# Matching a prescribed mean nearest-neighbour distance within crystals of two elements

This section identifies which of 11 crystals of two elements has a mean nearest-neighbour distance of 2.4810 Å, within 0.0300 Å. The mean nearest-neighbour distance is calculated for one candidate at a time with PET-MAD-S 1.6 in UPET 0.3.1.

For each candidate, the mean atomic mass is available in advance:

| candidate | mean atomic mass (u) |
|---|---|
| Ta4Al3 (P6/mmm) | 114.96 |
| LaO (rock salt) | 77.45 |
| CuH2 (rutile) | 21.85 |
| ScAu (CsCl type) | 120.96 |
| GaAs (zinc blende) | 72.32 |
| In7Sb (P-6m2) | 115.69 |
| WB (Cmcm) | 97.33 |
| SnS2 (I-42d) | 60.94 |
| HfO2 (P2_1/c) | 70.16 |
| IrMo (Pmma) | 144.09 |
| WAs2 (Cmc2_1) | 111.23 |

Earlier results for crystals of two elements show that those with a higher mean atomic mass mostly have a larger mean nearest-neighbour distance. This trend guides the choice of candidates. For the first candidate, LaO, the calculation gives 2.5747 Å. As the result exceeds the target, the next candidate has a lower mean atomic mass. This is HfO2, at 70.16 u, which gives 2.0736 Å. Since the result is too low, GaAs is chosen next for its higher mean atomic mass (72.32 u). Its calculation yields 2.4565 Å. With its result inside the tolerance, this crystal is the one sought, and no further candidates are examined.